## Search among crystals of space group P4_2/mnm for a given mean nearest-neighbour distance

This search looks for a mean nearest-neighbour distance of 2.657 Å, within 0.020 Å, among 12 crystals of space group P4_2/mnm. Each candidate is calculated in turn, using MACE-MPA-0+D3(BJ) in MACE. Known mean atomic mass of each candidate:

\begin{tabular}{lr}
\hline
candidate & mean atomic mass (u) \\
\hline
Al2TeO6 & 30.8 \\
HfO2 & 70.2 \\
MgBi2O6 & 59.8 \\
SiO2 & 20.0 \\
ZnO & 40.7 \\
SrLi4B2O6 & 17.9 \\
In3Ru & 111.4 \\
SnO2 & 50.2 \\
BeO & 12.5 \\
ZrO2 & 41.1 \\
CdO & 64.2 \\
TiO2 & 26.6 \\
\hline
\end{tabular}

In earlier results for crystals of space group P4_2/mnm, the mean atomic mass and the mean nearest-neighbour distance mostly rise together. A higher mean atomic mass points to a larger mean nearest-neighbour distance. This guides the search.

We start with SiO2. It gives 1.774 Å. The result is below the target. Next is In3Ru, whose mean atomic mass is higher, at 111.4 u. It gives 2.659 Å. This is the crystal the search looked for.